Number of layers as a control on the minimum direct gap of HfSeS (P3m1)

We sought the number of layers at which the minimum direct gap of HfSeS (P3m1) reached 1.85 eV to within 0.01 eV, using rSCAN calculations in VASP. The structures had been relaxed beforehand with PBE+D3(BJ). Runs were possible only at 1, 2, 3 and 4 layers.

A first run at 2 layers gave 1.87 eV. The result exceeded the target. To find the direction, a second run followed at 3 layers, which gave 1.85 eV. It was within the tolerance, so the search stopped there.